**Crystals of space group Imm2: matching a target minimum direct gap**

Among 14 crystals of space group Imm2, one with a minimum direct gap of 0.45 eV is sought. The tolerance is 0.10 eV. Candidates are calculated one after the other with PW91 in GPAW 26.7.0. The structures used here come from an earlier relaxation with PBEsol. The table below gives the known mean atomic mass of each candidate.

```
candidate   mean atomic mass (u)
Si3GeSn2                   65.72
AlGaInP3                   50.74
SiC3                       16.03
GaIn2P3                    65.38
Sc2GeTe3Se                 89.19
AlGa2N3                    34.74
AlGaInAs3                  72.72
MgZrAl2O6                  26.55
AlIn2N3                    49.77
ZnCd2SeS2                  72.22
Si5Sn                      43.19
ZrAl2PbO6                  44.84
AlGaInSb3                  96.13
Si3Ge2Sn                   58.04
```

Among crystals of space group Imm2, a higher mean atomic mass mostly goes with a smaller minimum direct gap. Earlier results show this. The choice of candidate follows from it.

First candidate: GaIn2P3. The calculation gives 0.90 eV. That is too high. The next candidate has a higher mean atomic mass. It is AlGaInAs3, with a mean atomic mass of 72.72 u. It gives 0.50 eV. It matches the target of 0.45 eV. The search stops after two runs.